I ask which of 12 crystals of space group Amm2 that contain phosphorus has a mean nearest-neighbour distance of 2.443 Å, within 0.010 Å, and calculate the mean nearest-neighbour distance one candidate at a time with PBE in VASP.

Each candidate's mean atomic mass is known in advance, as listed in the following table.

```
candidate     mean atomic mass (u)
In4Sb3P                     106.94
FeIrP                        93.01
Mn3CoNi2P3                   48.23
Al2Ga2SbAs2P                 62.00
TaRe2Mo2P5                   90.01
Al4AsP3                      34.47
Al3GaSb3P                    68.37
Al2GaIn5P8                   59.10
AlIn3P4                      61.92
Ta2Au2P3Cl3                  95.51
GePN3                        29.12
Al2In2As3P                   67.42
```

Since earlier results for crystals of space group Amm2 that contain phosphorus mostly pair a higher mean atomic mass with a larger mean nearest-neighbour distance, I use the mean atomic mass to pick which candidate to try.

I start with In4Sb3P, whose mean nearest-neighbour distance comes out as 2.734 Å. The value lies above the target, so I select Al3GaSb3P, with a lower mean atomic mass of 68.37 u. I find 2.545 Å. Drawing a straight line through the two most recent results, I place the target at a mean atomic mass of about 47.55 u. Among those left, Mn3CoNi2P3 (48.23 u) lies nearest and gives 2.250 Å. The last two results, joined by a straight line, place the target at a mean atomic mass of roughly 61.41 u. I take AlIn3P4, whose mean atomic mass of 61.92 u is closest, and obtain 2.480 Å. A straight line through the last two results puts the target at a mean atomic mass of about 59.72 u. Of the remaining candidates, Al2GaIn5P8 (59.10 u) comes closest and gives 2.448 Å. The value agrees with 2.443 Å within the tolerance, so this crystal is the answer to the search.